This search targets a mean nearest-neighbour distance of 1.8693 Å, within 0.0100 Å, for Si3Ge3N8 (R-3m). The variable is the share of Si replaced by Sn, and PBEsol calculations in VASP supply each value. We restrict the runs to 0, 33.3, 66.7 and 100 %, and no intermediate settings are computed.

Starting at 0 %, we find 1.8403 Å.

Because the opening run already sits at the end of the range and falls short of the target, the search can only continue in one direction. The next run uses 66.7 % and yields 1.9735 Å.

The target sits between the values at 0 % and 66.7 %. The intermediate setting 33.3 % gives 1.8744 Å.

This meets the target of 1.8693 Å within the tolerance, so no further runs are needed.

Interpolation between the runs puts exactly 1.8693 Å at about 28.3 %.